### Searching crystals that contain boron for a given density

Among 10 crystals that contain boron, I looked for one with a density of 7.61 g/cm³ to within 0.20 g/cm³, running r2SCAN in VASP on one candidate after the other.

The table below gives the known mean atomic mass of each candidate.

| candidate | structure | mean atomic mass (u) |
|---|---|---|
| YScB4N6 | Cm | 22 |
| AlBN2 | P3m1 | 16 |
| Ga5BP2N4 | P3m1 | 40 |
| AgB | P6_3/mmc | 59 |
| FeB4 | Pnnm | 20 |
| YGaBN3 | P3m1 | 35 |
| B2Te5 | I4/m | 94 |
| ScBC | P6_3/mmc | 23 |
| AlB2P3 | I-4m2 | 24 |
| LuB2 | P6/mmm | 66 |

In earlier results for crystals that contain boron, the mean atomic mass and the density mostly rise together. A higher mean atomic mass therefore points to a higher density, and that guides the choice.

1. For AlB2P3, the first candidate, the result is 2.73 g/cm³.
2. The last result lies below the target. Going to a higher mean atomic mass, the choice is LuB2 with 66 u, giving 9.72 g/cm³.
3. From the last two results, the linear estimate is a mean atomic mass of about 53 u. Among those left, AgB is nearest with 59 u. It gives 7.64 g/cm³.

This is close enough to 7.61 g/cm³, and the search ends here after three runs.